In this exercise we look for the biaxial strain in the (001) plane at which ZrSi2SnO8 (Immm) has a volume per atom of 9.42 Å³, within 0.04 Å³. The calculations are done with PBEsol in SIESTA. We are restricted to the settings -4.5, -3, -1.5 and 0 %, and no other runs can be performed.

A first calculation at 0 % yields 10.25 Å³. So far the value is too high. Since stretching a crystal usually gives it more volume, the next setting should lie on the side that corrects this, and we therefore try −3 %, which gives 9.70 Å³. From a linear estimate through the last two runs, the target should lie near −4.5 %. The closest setting on offer is −4.5 %, which gives 9.43 Å³. The result lies within the tolerance, and the search for 9.42 Å³ is complete after three runs.